# Finding the biaxial strain in the (001) plane at which Si3Ge2C3 (Cmm2) reaches a given minimum direct gap

Consider Si3Ge2C3 (Cmm2). Calculations with GFN1-xTB in tblite are used to find the biaxial strain in the (001) plane at which its minimum direct gap equals 0.36 eV, to within 0.01 eV. In this exercise the calculations can be carried out only at the settings -1.5, -0.75, 0, +0.75 and +1.5 %, so the answer must be chosen from among these values.

We begin at -0.75 % and obtain 0.33 eV.

The result falls short of the target. To learn which way to go, we add a run at 0 %, which yields 0.36 eV.

That is close enough to 0.36 eV to meet the tolerance, and the search is therefore finished.